Which share of Zn replaced by Cd gives ZnS (wurtzite) a lattice parameter a of 4.125 Å, within 0.020 Å? Runs with Stillinger-Weber in LAMMPS 22 Jul 2025 settle it. Calculations are limited to the settings 0, 33.3, 66.7, 83.3 and 100 %.

A first calculation at 83.3 % yields 4.077 Å. Too low. With a single point the direction is unknown, so we try 66.7 %, which gives 4.017 Å. A straight line through the last two results points to roughly 97 %. We take 100 %, the nearest setting available, and get 4.126 Å. That meets the target 4.125 Å within the tolerance. Search complete after three runs.